### Screening crystals that contain hafnium for a given density

The aim is to find, among 12 crystals that contain hafnium, a crystal whose density is 8.73 g/cm³ to within 0.20 g/cm³. The density was computed with PBE in the unnamed plane-wave code, one candidate at a time. Before the search, the mean atomic mass of each candidate was already available. It is listed below.

<table>
<tr><th>candidate</th><th>structure</th><th>mean atomic mass (u)</th></tr>
<tr><td>ZrHf2C3</td><td>P-3m1</td><td>80.71</td></tr>
<tr><td>HfMoC2</td><td>R-3m</td><td>74.62</td></tr>
<tr><td>Hf7S</td><td>Pm-3</td><td>160.19</td></tr>
<tr><td>HfO2</td><td>Pm</td><td>70.16</td></tr>
<tr><td>Hf2O</td><td>Pbcn</td><td>124.33</td></tr>
<tr><td>HfAl2N3</td><td>P3m1</td><td>45.75</td></tr>
<tr><td>Hf3Te</td><td>I4/mmm</td><td>165.77</td></tr>
<tr><td>HfH</td><td>zinc blende</td><td>89.75</td></tr>
<tr><td>HfW</td><td>zinc blende</td><td>181.17</td></tr>
<tr><td>Hf3H</td><td>P4/mmm</td><td>134.12</td></tr>
<tr><td>Hf2WS2</td><td>P-3m1</td><td>120.99</td></tr>
<tr><td>CaHf7O15</td><td>P1</td><td>66.50</td></tr>
</table>

Earlier results for crystals that contain hafnium show that those with a higher mean atomic mass mostly have a higher density. We use this to guide the choice of candidates. For the first candidate, HfO2, the calculation yields a density of 10.22 g/cm³. This is above the target, so we turned to HfAl2N3, whose mean atomic mass of 45.75 u is lower. Its result is 6.27 g/cm³. Fitting a straight line to the last two results gives a mean atomic mass of about 60.95 u for the target. The next candidate is CaHf7O15 (66.50 u), the nearest one remaining, which gives 8.83 g/cm³. This crystal therefore meets the requirement, and no further candidates need to be calculated.